For ScInO3 (R32), the biaxial strain in the (0001) plane giving a minimum direct gap of 2.924 eV, within 0.030 eV, was sought. The runs used LDA in FLEUR. The geometries used here came from an earlier relaxation with PBEsol. Runs were available for 0, +1, +2 and +3 %, and only for these.

Starting at 0 %, the calculation returned 3.093 eV.

The first run used a setting at one end of the range and gave a value that was too high. The search therefore moved to the only side left and tried +1 %, which gave 2.927 eV. Since this met the target within the tolerance, the search was complete after two runs.